Target: a minimum direct gap of 3.882 eV for La3YO6 (Pm), within 0.007 eV. Setting varied: biaxial strain in the (001) plane. Method: PBEsol in VASP 6.6.1. Values are available at -3, -2, -1 and 0 %. Other settings have no entries.

First run: at 0 %, 3.914 eV. The first run used a setting at one end of the range. Its result was too high. Only settings on one side are left. The next run uses -1 % and gives 3.878 eV. This is close enough to 3.882 eV. The search is complete. For exactly 3.882 eV, interpolation between the runs gives about -0.89 %.